The question addressed is which pressure gives MgZnO2 (Cm) a minimum direct gap of 1.87 eV to within 0.01 eV. The answer comes from a series of PBEsol calculations in VASP 6.6.1. Runs are possible only at the following settings: 0, 2, 4 and 6 GPa.

Starting at 4 GPa, the workflow obtains 1.94 eV. As the result is too high and the direction of change is not yet known, the workflow tries 6 GPa next and obtains 1.98 eV. The linear estimate from the last two runs is about 0.5 GPa. Taking the nearest available setting, 0 GPa, the calculation gives 1.87 eV. This result lies within the tolerance around the target of 1.87 eV, so the search stops here after three runs.